This search covers 12 crystals that contain tantalum. The target is a formation energy of −1.39 eV/atom, within 0.04 eV/atom, calculated with PET-MAD-S 1.6 in UPET 0.3.1 for one candidate at a time. From earlier calculations, the candidates have the following values of mean nearest-neighbour distance.

```
candidate   structure  mean nearest-neighbour distance (Å)
TiTaMoSi6          P2                               2.5335
HfTa2NbSi4       Pmm2                               2.6256
Ta4Ru3Os           C2                               2.6894
TaNbS2F4       P4/mmm                               2.1061
Ta2NbAl12W       Pmmm                               2.6989
TaIrSi2        Pmn2_1                               2.5328
Ta5NbN6            Cm                               2.0756
TaWSi2Ge2        Amm2                               2.6678
Ta5NbV2C8        P2/m                               2.1806
Ta5VC6           Pmmm                               2.1889
ZrTaSiGe           Pm                               2.5788
Zr3Ta2CN4      I4/mmm                               2.2342
```

Previous calculations on crystals that contain tantalum show a tendency for the formation energy to be higher when the mean nearest-neighbour distance is larger, and this informs the selection.

The calculation for Ta2NbAl12W, the first candidate, gives a formation energy of −0.36 eV/atom. The result exceeds the target, so the search turns to a smaller mean nearest-neighbour distance. With Zr3Ta2CN4, whose mean nearest-neighbour distance is 2.2342 Å, the value is −1.41 eV/atom. This matches the target of −1.39 eV/atom within the tolerance, so the search is complete.